**Finding a target effective hole mass among crystals that contain tellurium**

The goal is an effective hole mass of 0.250 mₑ, within 0.010 mₑ. The candidates are 12 crystals that contain tellurium. We calculate them one after the other with GLLB-SC, using GPAW. Structure relaxation was a separate step. It used another method, HSE06.

Earlier calculations give the minimum direct gap of each candidate. The table lists them.

| candidate | structure | minimum direct gap (eV) |
|---|---|---|
| Mg2ZnCdTe4 | Cm | 2.454 |
| ZnTe | P6_422 | 0.738 |
| ZnTe | zinc blende | 1.866 |
| CdTe | wurtzite | 1.374 |
| GaCuTe2 | I-42d | 0.949 |
| Mg5TeSe4 | I4/m | 3.578 |
| PbTe | rock salt | 1.482 |
| AlCuTe2 | I-42d | 2.420 |
| Ba5TeSe4 | I4/m | 3.825 |
| ZnTe | wurtzite | 1.894 |
| BeTe | zinc blende | 4.887 |
| SnPb5Te6 | C2/m | 1.046 |

Which candidate comes next? For crystals that contain tellurium, earlier results help. A larger minimum direct gap there mostly means a larger effective hole mass. The first candidate is AlCuTe2. The calculation gives 0.358 mₑ. The result is too high. Next comes a crystal with a smaller minimum direct gap. We take CdTe (1.374 eV) and get 0.244 mₑ. This matches the target of 0.250 mₑ. The search ends here.